The target is a band gap of 0.245 eV, within 0.030 eV. There are 13 crystals that contain scandium to choose from. Each is calculated in turn with LDA (VWN) in FLEUR. Before these calculations, the structures had been relaxed with rev-vdW-DF2. All candidates have a known mean atomic mass. The table gives these values.

```
candidate    structure  mean atomic mass (u)
Sc4GeTe7         P-3m1                  95.5
ScGeSbTe4          R3m                 107.1
Sc2Ge2Se2S3       P3m1                  54.4
Sc2Ge2Se5        P-3m1                  70.0
Sc3GeSbSe7        P3m1                  73.5
ScInPCl           P4mm                  56.5
ScGe2SbSe5        P3m1                  78.5
Sc2Ge2S5         P-3m1                  43.9
ScGe2SbS5         P3m1                  52.5
ScInGe2Te5        P3m1                 104.8
Sc2SnTe4          R-3m                 102.7
Sc2MnGeTe5        P3m1                  95.1
ScInPBr           P4mm                  67.7
```

Earlier results for crystals that contain scandium show a trend. Those with a higher mean atomic mass mostly have a smaller band gap. We use this to guide the choice. We start with Sc2Ge2S5, which gives 0.865 eV. Since the value is too high, we move to a higher mean atomic mass. The candidate is ScGe2SbSe5 (78.5 u), which gives 0.565 eV. The value exceeds the target. Sc4GeTe7, whose mean atomic mass is higher at 95.5 u, is calculated next. It gives 0.345 eV. A straight line through the last two results puts the target at a mean atomic mass of about 103.2 u. Of the candidates left, Sc2SnTe4 comes nearest, with 102.7 u. It gives 0.265 eV. This crystal meets the target. The search took four runs.